### The minimum direct gap across crystals of space group P3m1 and the search for a desired value

To identify, among 11 crystals of space group P3m1, a crystal with a minimum direct gap of 4.60 eV to within 0.10 eV, LAK calculations in VASP 6.6.1 are carried out for one candidate after another.

For each candidate the formation energy has been computed before, and the results are set out here.

| candidate | formation energy (eV/atom) |
|---|---|
| YScO3 | −3.796 |
| Al2GaN3 | −1.279 |
| YScInN3 | −1.286 |
| YScAlN3 | −1.595 |
| Al2InN3 | −0.985 |
| AlGaInN3 | −0.710 |
| LaYSc2O6 | −3.705 |
| MgZnSe2 | −1.155 |
| AlInSbP | −0.375 |
| BaTiSe3 | −1.294 |
| YScGaN3 | −1.292 |

Which candidate to try is decided with reference to crystals of space group P3m1, for which earlier work shows that a higher formation energy is mostly accompanied by a smaller minimum direct gap.

Starting with BaTiSe3, one obtains a minimum direct gap of 0.84 eV.

The next candidate, YScO3, has a lower formation energy, namely −3.796 eV/atom, since the last result was too low. Its value is 4.56 eV.

The result agrees with the target of 4.60 eV to within the tolerance, so this crystal is the one required.